HfTiO4 (P-42_1m): strain along [100] under uniaxial stress for a specified transverse strain

Goal: a transverse strain of 0.28 % for HfTiO4 (P-42_1m), within 0.04 %, set by strain along [100] under uniaxial stress. All runs are PET-OMAD-S calculations in UPET. The available settings are limited to -1, -0.5, +0.5 and +1 %. No other values can be run.

A first calculation at -1 % yields 0.38 %.

The value is too high. Since a crystal that is stretched in one direction usually shrinks across it, the next run uses -0.5 %, which gives 0.20 %.

Look at -1 % and -0.5 %. No other setting lies between them. The target of 0.28 % falls between their results. But both results miss the tolerance. So the search ends with -0.5 % as the closest, at 0.20 %. Drawing a straight line between the two results gives about -0.72 %.